A crystal is sought among 11 crystals that contain magnesium whose elastic constant C13 lies within 2 GPa of 36 GPa. The candidates are calculated in turn with r2SCAN, run in VASP 6.6.1. The mean nearest-neighbour distance of each candidate is known from earlier calculations and is listed below.

<table>
<tr><th>candidate</th><th>structure</th><th>mean nearest-neighbour distance (Å)</th></tr>
<tr><td>Mg2SeS</td><td>P3m1</td><td>2.480</td></tr>
<tr><td>MgGeN2</td><td>P3m1</td><td>1.874</td></tr>
<tr><td>MgTiN2</td><td>P3m1</td><td>2.022</td></tr>
<tr><td>CsMg4As2P</td><td>P4/mmm</td><td>2.779</td></tr>
<tr><td>MgSe</td><td>wurtzite</td><td>2.570</td></tr>
<tr><td>Mg2AlCuS4</td><td>I-42m</td><td>2.316</td></tr>
<tr><td>Mg2TeSe</td><td>R3m</td><td>2.631</td></tr>
<tr><td>Mg4TeS3</td><td>P3m1</td><td>2.484</td></tr>
<tr><td>MgTe</td><td>R3m</td><td>2.797</td></tr>
<tr><td>MgSnPbSe3</td><td>P3m1</td><td>2.907</td></tr>
<tr><td>MgHgSn2As4</td><td>I-4</td><td>2.623</td></tr>
</table>

For crystals that contain magnesium, earlier results suggest that a larger mean nearest-neighbour distance usually comes with a lower elastic constant C13, so the choice follows that trend. The first candidate is MgTiN2. Its elastic constant C13 comes out as 78 GPa. The result is above the target. The next candidate should have a larger mean nearest-neighbour distance, and Mg2TeSe (mean nearest-neighbour distance 2.631 Å) gives 28 GPa. From a linear estimate, the target corresponds to a mean nearest-neighbour distance of roughly 2.534 Å. We therefore calculate MgSe, whose mean nearest-neighbour distance of 2.570 Å is nearest to this, and obtain 35 GPa. This matches the target of 36 GPa within the tolerance. The crystal sought has been found.